**Reaching a target bulk modulus in ZnS (zinc blende) by adjusting the share of Zn replaced by Cu**

At what share of Zn replaced by Cu does the bulk modulus of ZnS (zinc blende) come to 90.9 GPa, within 1.0 GPa? Calculations with PBEsol in VASP answer this. The available settings are limited to 0, 25, 50, 75 and 100 %.

At 25 %, the first calculation yields 81.0 GPa. The result falls short of the target, but one point alone gives no direction. A second run at 0 % yields 78.5 GPa. Wrong direction. Switching to the other side, at 50 %, we get 85.9 GPa. A linear estimate from the last two runs points to about 84 %. The nearest setting we can use is 75 %, and it gives 91.0 GPa. That is within the tolerance, so the search ends here.